### NaNbO3 (P4mm): band gap against shear strain between [001] and [110]

At which shear strain between [001] and [110] does the band gap of NaNbO3 (P4mm) come to 2.37 eV? The answer is found by calculations with r2SCAN in VASP 6.6.1. A deviation of up to 0.01 eV is accepted. Only the settings 0, +1.8, +3.6 and +5.4 % are available for runs.

Run one uses 0 %. It yields 2.16 eV.
The first run used the setting at one end of the range, and its value is too low. Only settings on one side of it remain. The next run uses +3.6 %. It gives 2.37 eV.
The result matches the target of 2.37 eV within the tolerance. No further runs are needed.